# Which of the crystals that contain oxygen had the volume per atom we wanted

We had 15 crystals that contain oxygen and wanted one with a volume per atom of 13.4 Å³, give or take 0.4 Å³. Each candidate took its own r2SCAN+D4 calculation in the unnamed plane-wave code, one after the other. This was the mean atomic mass we already knew for each candidate:

\begin{tabular}{lrr}
\hline
candidate & structure & mean atomic mass (u) \\
\hline
V2O5 & C2/c & 26 \\
Nb2O5 & C2/m & 38 \\
HfO2 & fluorite & 70 \\
TiO2 & I4\_1/amd & 27 \\
SnO & P4/nmm & 67 \\
CeO2 & fluorite & 57 \\
BaO & rock salt & 77 \\
Ag2O & Pn-3m & 77 \\
MgO & WC type & 20 \\
TeO2 & P2\_12\_12\_1 & 53 \\
BaZrO3 & cubic perovskite & 55 \\
SrO & P6\_3/mmc & 52 \\
KTaO3 & cubic perovskite & 54 \\
SiO2 & rutile & 20 \\
NiO & rock salt & 37 \\
\hline
\end{tabular}

For crystals that contain oxygen, earlier results suggested that when the mean atomic mass was higher, the volume per atom was mostly larger too. That steered the choice. First up was KTaO3. Its volume per atom was 12.7 Å³. To bring the value up, the next pick had a higher mean atomic mass. It was CeO2, whose mean atomic mass was 57 u, and the result was 13.3 Å³. That matched 13.4 Å³, which made this the crystal we had been after.